# Which thickness of a film with (110) faces gives BSi2As (I-42d) the mean nearest-neighbour distance we want

What thickness of a film with (110) faces puts the mean nearest-neighbour distance of BSi2As (I-42d) at 1.99 Å? Within 0.01 Å is good enough. We try settings one by one with PET-MAD-S 1.6 in UPET. The choices are 3.6, 5.4, 7.2 and 9 Å. Those are the only settings we can run.

First run: 7.2 Å. Result: 2.03 Å.
We're above the target. Which way to move? One run can't say. So we try 9 Å, and get 2.05 Å.
Oops, further off than before. We go the other way, to 3.6 Å. It gives 1.99 Å.
That is inside the tolerance. We end the search after three runs.